# Screening crystals of space group Pm for a crystal with a given Young's modulus

The aim is to find which of 13 crystals of space group Pm has a Young's modulus of 110 GPa within 4 GPa. Calculations with PET-OMAD-S in UPET 0.3.1 treat the candidates one after the other.

The table below gives the volume per atom of every candidate from earlier calculations.

| candidate | volume per atom (Å³) |
|---|---|
| TiPtSiGe | 15.69 |
| TiRuW2O8 | 10.77 |
| In4As2PN | 23.88 |
| KLaAl2As2 | 30.47 |
| RbLaAl2As2 | 31.82 |
| Ga5InAs4N2 | 19.17 |
| Cu4BiSb3S8 | 20.29 |
| MgCd3Te2Se2 | 30.78 |
| Li2YSbTe3Se | 26.34 |
| In8As7P | 27.89 |
| GaIn3As3N | 23.20 |
| Be3CdTe2Se2 | 22.16 |
| Sn6Te2Se3S | 27.33 |

The choice of candidates follows a trend seen in earlier results for crystals of space group Pm. In these, a larger volume per atom usually comes with a lower Young's modulus.

We start with Sn6Te2Se3S and obtain a Young's modulus of 58 GPa. Since the result is too low, the next candidate has a smaller volume per atom. Be3CdTe2Se2 (22.16 Å³) gives 75 GPa. From a straight line through the two most recent results, the target corresponds to a volume per atom of about 11.52 Å³. The closest remaining crystal is TiRuW2O8 (10.77 Å³), with a result of 265 GPa. A linear estimate from the last two results places the target near a volume per atom of 20.06 Å³. The nearest remaining candidate, Cu4BiSb3S8 with 20.29 Å³, yields 70 GPa. A straight line through the last two results puts the target at a volume per atom of about 18.34 Å³. Of the remaining candidates, Ga5InAs4N2 comes closest (19.17 Å³) and gives 111 GPa. The crystal thus meets the target of 110 GPa, and no further candidate is needed.